Searching crystals that contain arsenic for a target Debye temperature

The search is for a crystal among 10 crystals that contain arsenic whose Debye temperature is 346.91 K, within 7.00 K. Candidates are calculated one at a time with r2SCAN+D3(BJ) in GPAW. The following table gives the known mean atomic mass of every candidate.

| candidate | mean atomic mass (u) |
|---|---|
| AlGa2As3 (I-4m2) | 65.2 |
| LiZnAs (half-Heusler) | 49.1 |
| AlGaInAs3 (P3m1) | 72.7 |
| GaAs (wurtzite) | 72.3 |
| Li3As (Fm-3m) | 23.9 |
| AlIn3As4 (Pmm2) | 83.9 |
| Al3BAs2P2 (P3m1) | 37.9 |
| AlBAs2 (R3m) | 46.9 |
| AlGaSbAs (Pmm2) | 73.3 |
| AlAs (wurtzite) | 51.0 |

Among crystals that contain arsenic, a higher mean atomic mass has mostly gone together with a lower Debye temperature in earlier results, and the choice of candidates follows this trend. For LiZnAs, the first candidate, the calculated Debye temperature is 407.09 K. This is too high, so a crystal with a higher mean atomic mass comes next: AlGa2As3, with a mean atomic mass of 65.2 u. It gives 365.41 K. A straight line through the last two results suggests a mean atomic mass near 72.3 u. GaAs, at 72.3 u, is the nearest remaining candidate and yields 347.61 K. It is thus the crystal that was looked for.